Finding the right strain along [001] under uniaxial stress for a chosen mean nearest-neighbour distance in Ta2WCN2 (Pm)

We set out to find which strain along [001] under uniaxial stress gives Ta2WCN2 (Pm) a mean nearest-neighbour distance of 2.077 Å, within 0.001 Å, by calculating with PBEsol in VASP 6.6.1. The choice is limited, as the calculations can be carried out only at 0, +1.2, +2.4 and +3.6 %.

We begin at 0 %, which yields 2.073 Å. At this point the value is too low. It is well established that stretching a crystal usually moves its atoms apart, so +2.4 % is the sensible next step. It gives 2.081 Å. A straight line through the last two runs reaches the target at about +1.2 %. The nearest available setting is +1.2 %, which gives 2.077 Å. That lies within the tolerance, and no further runs are needed.

The table that follows brings together every run mentioned so far, in the order in which it was made.

```
strain (%)  mean nearest-neighbour distance (Å)
0                                         2.073
2.4                                       2.081
1.2                                       2.077
```